Which share of Mg replaced by Zn brings the static permittivity of MgO (rock salt) to 17.5, within 1.0? Calculations with PBE, carried out in VASP, settle this. The available runs are limited to 0, 25, 50, 75 and 100 %.

We begin at 0 %. The result is 10.7. With the first run at the edge of the range and its value too low, one side of the range is closed. The next run is at 25 %. Its value is 13.8. A straight line through the last two runs reaches the target at about 55 %. The nearest available setting is 50 %, and it gives 17.8. With this result the target is met within the tolerance. In total the search took three runs.